Pressure that gives BaBr2 (Pnma) the wanted minimum direct gap

For BaBr2 (Pnma), the minimum direct gap depends on the pressure. This search finds the pressure that gives a minimum direct gap of 3.927 eV, within 0.020 eV. The calculations are done with PBEsol in VASP. The available settings are limited to 0, 2, 4 and 8 GPa.

The starting setting is 0 GPa. The calculated value there is 4.105 eV. The first run used the setting at one end of the range, and its value is too high. Only settings on one side of it remain. The next run uses 2 GPa. It gives 3.931 eV. This value lies within the tolerance. The search is complete after two runs.